Target: a mean nearest-neighbour distance of 1.974 Å within 0.040 Å, among 13 crystals of three elements. Each candidate is calculated in turn with PBEsol in VASP 6.6.1. The table gives the mean atomic mass, already known, for every candidate.

```
candidate,mean atomic mass (u)
Cd2TeSe (I-42d),108
CsCuI3 (P6_3/mmc),115
Zn3CdS4 (P3m1),55
HfFeSi (Pnma),87
AgInTe2 (P-4m2),119
LaYGe4 (P6/mmm),86
Ta2NbB6 (R-3m),58
HfGeO4 (Fmmm),53
Zr2Se3S (C2),75
ScInO3 (R-3c),42
Al6P5N (P31m),28
Sc2GeTe4 (Fmmm),96
LaAlSe3 (I-4m2),81
```

Earlier results for crystals of three elements show that a higher mean atomic mass mostly goes with a larger mean nearest-neighbour distance. This guides the choice among the candidates.

The search starts with HfGeO4, whose mean nearest-neighbour distance comes out as 1.797 Å.

Too low, hence a higher mean atomic mass. Ta2NbB6, at 58 u, gives 1.997 Å.

This crystal meets the target 1.974 Å within the tolerance and ends the search after two runs.